## Screening films that contain magnesium for a given surface energy

We look for a surface energy of 0.364 J/m², within 0.030 J/m², among 10 films that contain magnesium. Each candidate is calculated in turn with MACE-MPA-0 in MACE 0.3.16.

Earlier calculations give the following values of mean nearest-neighbour distance for the candidates.

```
candidate       crystal structure    film  mean nearest-neighbour distance (Å)
MgCu4P2(001)             P4_2/mnm   7.4 Å                                2.337
TmMg3(111)             Cu3Au type   5.4 Å                                3.152
Mg5TeS4(11-20)               R-3m   7.5 Å                                2.509
MgPb(001)                    Pmma  21.4 Å                                3.222
MgZn4S5(100)                  I-4   8.6 Å                                2.251
MgPtO2(11-20)                R-3m   7.4 Å                                1.956
MgTi2O5(001)                 Cmcm  15.2 Å                                1.873
MgO2(11-20)                  R-3m   7.9 Å                                1.673
MgZn4O5(100)                  I-4  14.4 Å                                1.975
MgZn2S3(100)                I-4m2   5.8 Å                                2.339
```

To choose among the candidates, we use what earlier results show for films that contain magnesium: a larger mean nearest-neighbour distance mostly comes with a lower surface energy.

Candidate 1 is MgZn2S3(100). The calculation gives 0.511 J/m². Too high, so a larger mean nearest-neighbour distance is wanted next. TmMg3(111), with 3.152 Å, gives 0.741 J/m². Against expectation, the result for TmMg3(111) is further off. So more than the mean nearest-neighbour distance matters, and we keep searching. Since the value lies above the target, we take MgPb(001), whose mean nearest-neighbour distance is larger at 3.222 Å. Its result is 0.369 J/m². So this crystal meets the target 0.364 J/m², and no further candidates need to be checked.